We seek the pressure at which the minimum direct gap of ScGe3H3O6 (R3m) reaches 2.58 eV within 0.01 eV, using calculations with r2SCAN in GPAW. Runs exist for 0, 1.5, 3 and 6 GPa and for no other setting.

A first run at 6 GPa gives 2.32 eV. The first run used an extreme setting and gave a value below the target, so only settings on one side remain. The next is 1.5 GPa, which gives 2.48 eV. A straight line through the last two runs reaches the target at about -1.3 GPa. The nearest available setting, 0 GPa, gives 2.58 eV. This lies within tolerance, so the search stops after three runs.